Setting the volume per atom of Ti3PtSi4 (Pm) by varying the biaxial strain in the (001) plane

For Ti3PtSi4 (Pm), we look for the biaxial strain in the (001) plane that brings the volume per atom to 14.43 Å³, within 0.01 Å³. The runs are done with PET-OMAD-S in UPET. Runs can only be done at -1, 0, +1 and +2 %. Nothing in between is available.

We start at +2 % and obtain 14.55 Å³.

We know that stretching a crystal usually gives it more volume. With the value so far too high, the next setting to try is 0 %. It gives 14.43 Å³. That is close enough to the target of 14.43 Å³, so the search stops here after two runs.